Finding the biaxial strain in the (110) plane that gives CoSi2 (fluorite) a chosen density

Using PET-MAD-S 1.6 in UPET, we vary the biaxial strain in the (110) plane for CoSi2 (fluorite) until its density comes to 5.217 g/cm³, within 0.009 g/cm³. Only the settings -1.6, -0.8, 0, +0.8 and +1.6 % are available for runs.

We start at 0 % and obtain 5.109 g/cm³.

So far the result is too low, and stretching a crystal usually lowers its density. That points to -0.8 % as the next setting. It gives 5.159 g/cm³.

From the last two runs, a linear estimate places the target at about -1.73 %. At -1.6 %, the nearest available setting, we obtain 5.213 g/cm³.

This is within the tolerance, so the search ends here.

Here is the full list of runs, kept in the order in which they were made.

| strain (%) | density (g/cm³) |
|---|---|
| 0 | 5.109 |
| -0.8 | 5.159 |
| -1.6 | 5.213 |